### Matching a wanted bulk modulus within crystals of space group Fm-3m

The question is which of 11 crystals of space group Fm-3m has a bulk modulus of 158.58 GPa, within 7.00 GPa. I calculated the bulk modulus one candidate at a time with MACE-MPA-0 in MACE. From earlier calculations I already had the volume per atom of each candidate:

| candidate | volume per atom (Å³) |
|---|---|
| Cs2HfCl6 | 34.9 |
| KLaSn2O6 | 13.7 |
| TaFe3 | 13.0 |
| Na2TaNbO6 | 12.8 |
| Rb2TeBr6 | 38.4 |
| KScTi2O6 | 11.5 |
| Ba2ZrRuO6 | 14.3 |
| BaCaTi2O6 | 12.5 |
| Ca2SiGeO6 | 10.0 |
| PaBa2NdO6 | 18.4 |
| ZrNbPb2O6 | 14.3 |

I chose the next candidate using a trend from earlier results: for crystals of space group Fm-3m, a larger volume per atom mostly means a lower bulk modulus.

1. The first run, on Na2TaNbO6, gives 182.55 GPa.
2. With the value too high, the next candidate is Ba2ZrRuO6, with a larger volume per atom (14.3 Å³). It yields 161.96 GPa.

This crystal is the one I was searching for.